### Identifying a crystal among films with (100) faces that contain arsenic with a required work function

The aim is to find, among 10 films with (100) faces that contain arsenic, a crystal whose work function is 4.52 eV to within 0.07 eV. Candidates are calculated one after another using PBEsol in the unnamed code. For each candidate, the mean nearest-neighbour distance has already been calculated. These values are as follows.

| candidate | crystal structure | film | mean nearest-neighbour distance (Å) |
|---|---|---|---|
| LaMnAs(100) | – | 8 Å, La at the surface | 2.521 |
| Sr2As(100) | I4/mmm | 4.8 Å | 3.091 |
| GaNiPdAs(100) | Pmn2_1 | 3.5 Å | 2.291 |
| Ni4BiAs3(100) | Imm2 | 3.7 Å | 2.313 |
| CaFe2As2(100) | I4/mmm | 5.9 Å | 2.411 |
| Th2Co3RuAs4(100) | – | 8 Å, Ru at the surface | 2.433 |
| Fe2SbAs3(100) | – | 10 Å, Sb at the surface | 2.343 |
| NiRhAs(100) | P4/nmm | 8.9 Å | 2.348 |
| LaPrMn2As2(100) | – | 8 Å, Pr at the surface | 2.508 |
| LiMgAs(100) | P4/nmm | 9.8 Å | 2.550 |

For films with (100) faces that contain arsenic, previous results indicate that the work function is mostly smaller where the mean nearest-neighbour distance is larger. The choice of candidates is guided accordingly. For the first candidate, CaFe2As2(100), the work function comes out as 3.86 eV. The last value being too low, GaNiPdAs(100) follows, with a smaller mean nearest-neighbour distance of 2.291 Å. It returns 4.52 eV. This candidate satisfies the target within the tolerance, which completes the search after two runs.